# Tuning the volume per atom of Ta2NbW2C5 (R-3m) by biaxial strain in the (0001) plane

The aim is to determine at which biaxial strain in the (0001) plane the volume per atom of Ta2NbW2C5 (R-3m) reaches 10.50 Å³, within 0.04 Å³. This is addressed with calculations at the PBEsol level in VASP. Calculations are available only at -3, -1.5, 0, +1.5 and +3 %.

The search begins at +1.5 %, where the result is 10.88 Å³. The value obtained so far is too high. Since stretching a crystal usually gives it more volume, the next setting is −1.5 %, which gives 10.50 Å³. This lies within the tolerance, and no further runs are required.